# Target Fermi velocity in crystals that contain palladium

Which of 10 crystals that contain palladium has a Fermi velocity of 5.5 ×10⁵ m/s, within 0.2 ×10⁵ m/s? The Fermi velocity is calculated with PBE in SIESTA 5.4.2, one candidate at a time. Earlier calculations give the volume per atom of each candidate, listed below.

<table>
<tr><th>candidate</th><th>structure</th><th>volume per atom (Å³)</th></tr>
<tr><td>InAu2Pd</td><td>Pmmm</td><td>18.023</td></tr>
<tr><td>NiPdSi</td><td>half-Heusler</td><td>14.740</td></tr>
<tr><td>Cd3Pd</td><td>Cu3Au type</td><td>18.987</td></tr>
<tr><td>ZnAlPd</td><td>half-Heusler</td><td>17.517</td></tr>
<tr><td>Pd2SiGe</td><td>P4mm</td><td>15.396</td></tr>
<tr><td>Fe2CoPd</td><td>Cmmm</td><td>12.707</td></tr>
<tr><td>Au3Pd</td><td>Cu3Au type</td><td>17.267</td></tr>
<tr><td>LiPd2As</td><td>Heusler</td><td>14.709</td></tr>
<tr><td>Fe2PdPt</td><td>Pmmm</td><td>13.988</td></tr>
<tr><td>LaPd2</td><td>P6/mmm</td><td>22.831</td></tr>
</table>

Within crystals that contain palladium, earlier results link a larger volume per atom to a higher Fermi velocity in most cases. Candidates are chosen with this in mind.

1. The search begins with Fe2CoPd, which gives 3.0 ×10⁵ m/s.
2. Since the value is below the target, the next candidate has a larger volume per atom: NiPdSi at 14.740 Å³, giving 6.6 ×10⁵ m/s.
3. From a straight line through the last two points, the target lies at a volume per atom of about 14.119 Å³, so Fe2PdPt, the nearest remaining candidate at 13.988 Å³, is next and gives 4.2 ×10⁵ m/s.
4. A straight line through the last two results puts the target at a volume per atom of about 14.395 Å³. Of the remaining crystals, LiPd2As comes nearest (14.709 Å³) and gives 5.4 ×10⁵ m/s.

With this result the crystal in question is found, after four runs.